The task is to find a crystal with a band gap of 6.53 eV, within 0.20 eV. There are 11 crystals that contain yttrium to choose from. We calculate them one by one with r2SCAN in the unnamed plane-wave code.

Each candidate's mean atomic mass is known in advance. It is listed below.

| candidate | mean atomic mass (u) |
|---|---|
| Y2ScIn3N6 (Pm) | 54 |
| Y2Sc3In3N8 (Pmm2) | 48 |
| Y4AlGaAs6 (P3m1) | 75 |
| Y2ScInF12 (I-42m) | 35 |
| YMg (P-6m2) | 57 |
| YScO3 (Pnma) | 36 |
| YNbO4 (I4_1/a) | 41 |
| LuYAl2O6 (Imm2) | 41 |
| YIr5 (P6/mmm) | 175 |
| La2Y2Sc2O9 (P3m1) | 46 |
| Y3Zn2Au (P4/mmm) | 99 |

For crystals that contain yttrium, earlier results link mean atomic mass and band gap. Where the mean atomic mass is higher, the band gap is mostly smaller. This helps us pick candidates.

The search begins with La2Y2Sc2O9, which gives 3.25 eV. The result is too low. A crystal with a lower mean atomic mass should help. We choose Y2ScInF12, at 35 u, and get 6.42 eV. The result is close enough to 6.53 eV, and the search stops here.